# A band gap to order: picking from crystals of space group C2 that contain oxygen

Which of 8 crystals of space group C2 that contain oxygen has a band gap of 2.904 eV, within 0.030 eV? To find out, the band gap is calculated with PBE+U in SIESTA 5.4.2, one candidate at a time.

The following table lists the mean nearest-neighbour distance of the candidates, known from earlier calculations.

| candidate | mean nearest-neighbour distance (Å) |
|---|---|
| TiGe2O6 | 1.790 |
| Si2GeO6 | 1.661 |
| Nb2Pb3O8 | 2.009 |
| Ca2ZnCoSi4O12 | 1.753 |
| V2Pb3O8 | 1.913 |
| Pb3As2O8 | 1.919 |
| TiSiO4 | 1.723 |
| Ti2GeO6 | 1.806 |

Among crystals of space group C2 that contain oxygen, a larger mean nearest-neighbour distance has mostly gone with a smaller band gap in earlier results, and the search uses this to pick candidates.

For TiSiO4, the first candidate, the result is 3.840 eV.

That is too high, so the next candidate should have a larger mean nearest-neighbour distance: Pb3As2O8, at 1.919 Å. It gives 3.149 eV.

The last two results, taken along a straight line, suggest a mean nearest-neighbour distance of about 1.988 Å. Among the remaining candidates, Nb2Pb3O8 with 2.009 Å lies closest. Its result is 2.922 eV.

The value lies within the tolerance, which makes this crystal the answer to the search.